Finding a crystal with a target band gap among films with (001) faces

Which of 9 films with (001) faces has a band gap of 2.744 eV, within 0.100 eV? We calculate the band gap of one candidate at a time with PBE in VASP.

The following table collects the mean nearest-neighbour distance of each candidate, as known from earlier calculations.

```
candidate	crystal structure	film	mean nearest-neighbour distance (Å)
Hf5S2O8(001)	–	13 Å, S at the surface	2.12
CdSnO3(001)	Pnma	8.3 Å	2.12
Ta4Nb2V3C9(001)	–	14 Å, Nb at the surface	2.13
ZnS2(001)	Pa-3	9.0 Å	2.21
LuN(001)	rock salt	11.9 Å	2.31
ScNbO4(001)	I4_1/a	8.0 Å	1.91
NaIn(001)	Fd-3m	9.3 Å	3.23
Ta2WSi6(001)	C222	19.7 Å	2.56
ScTaO4(001)	P2/c	10.3 Å	1.94
```

The search draws on a trend in earlier results for films with (001) faces. Those with a larger mean nearest-neighbour distance mostly show a smaller band gap. First up is ScTaO4(001), yielding 3.296 eV. Too high. We turn to Hf5S2O8(001), whose mean nearest-neighbour distance is larger at 2.12 Å, and obtain 2.692 eV. The result meets the target of 2.744 eV, so this crystal is the answer.